Adjusting the volume per atom of SiGeN2O (Cm) by biaxial strain in the (100) plane

Using PBEsol in VASP, we look for the biaxial strain in the (100) plane at which SiGeN2O (Cm) reaches a volume per atom of 12.47 Å³, allowing a deviation of 0.04 Å³. Runs exist for -2.25, -1.5, -0.75 and 0 % and for no other settings, so the question has to be answered on this grid.

We start at 0 % and obtain 12.91 Å³. As stretching a crystal usually gives it more volume, and the present value is too high, the search moves towards −1.5 %. With this setting we obtain 12.57 Å³.

The linear estimate from the last two runs is about −1.94 %. The nearest available setting is −2.25 %, and there the value is 12.39 Å³. Since −2.25 % and −1.5 % are adjacent settings and the target of 12.47 Å³ lies between their results, the search cannot be refined any further. Neither result is within the tolerance. We report −2.25 % as the closer one, with 12.39 Å³. Drawing a straight line between the two results, the target would be reached at about −1.92 %.

All of the runs discussed so far are collected in the following table in the order they were carried out.

| strain (%) | volume per atom (Å³) |
|---|---|
| 0 | 12.91 |
| −1.5 | 12.57 |
| −2.25 | 12.39 |